# A search of elemental crystals for a specified Young's modulus

Which of 10 elemental crystals has a Young's modulus of 23.98 GPa, within 2.00 GPa? We calculated the Young's modulus with PBEsol in GPAW 26.7.0, one candidate at a time. Earlier calculations provide the mean nearest-neighbour distance for all candidates, as summarised below.

| candidate | structure | mean nearest-neighbour distance (Å) |
|---|---|---|
| Pb | diamond | 2.980 |
| Se | P3_221 | 2.443 |
| Ba | bcc | 4.234 |
| Na | bcc | 3.611 |
| S | Pm-3m | 2.538 |
| Sn | fcc | 3.343 |
| Si | Cmcm | 2.342 |
| Na | I4/mmm | 3.612 |
| Cs | fcc | 5.371 |
| Se | P3_121 | 2.443 |

The choice of candidates was guided by earlier results for elemental crystals, in which a larger mean nearest-neighbour distance mostly goes with a lower Young's modulus.

The first candidate, Ba, gives a Young's modulus of 15.63 GPa.

Since the result is too low, Na (I4/mmm), whose mean nearest-neighbour distance is smaller at 3.612 Å, was calculated next, giving 7.50 GPa.

The outcome for Na (I4/mmm) does not follow the rule of thumb, suggesting that the mean nearest-neighbour distance accounts for only part of the variation. With the value below the target, the search moved to Pb, a crystal with a smaller mean nearest-neighbour distance (2.980 Å), which gives 25.06 GPa.

This crystal thus satisfies the target of 23.98 GPa within the tolerance and is the one sought.